Searching crystals of space group P3m1 for a wanted volume per atom

Our candidates are 13 crystals of space group P3m1. The goal is a volume per atom of 16.90 Å³, within 0.80 Å³. Each calculation uses SevenNet-l3i5 in SevenNet and covers one crystal. We do not need to calculate the mean atomic mass. It is known for all candidates:

| candidate | mean atomic mass (u) |
|---|---|
| MgZnTe2 | 86 |
| ZnSnTeSe | 98 |
| AlCo2Ag2Sb | 80 |
| NbSi7C8 | 24 |
| Mg2PBr | 40 |
| ZnHgAsBr | 105 |
| Zr2HfCN2 | 67 |
| Si7Ge4PbC4 | 46 |
| FeNiPt | 103 |
| Zn4Hg2TeSe5 | 99 |
| YAlO3 | 33 |
| TaWN2 | 98 |
| ScAl4BN6 | 21 |

Earlier results for crystals of space group P3m1 link the two properties: a higher mean atomic mass mostly comes with a larger volume per atom. This holds for crystals of space group P3m1, and we use it to guide the choice.

First candidate: Zn4Hg2TeSe5. Its volume per atom is 26.82 Å³. That is too high. So next we pick a crystal with a lower mean atomic mass: Zr2HfCN2, at 67 u. It gives 12.39 Å³. A straight line through the last two results puts the target at a mean atomic mass of about 77 u. Of the crystals left, AlCo2Ag2Sb comes nearest, at 80 u. It gives 16.79 Å³. That is close enough to 16.90 Å³. This crystal is the one we wanted.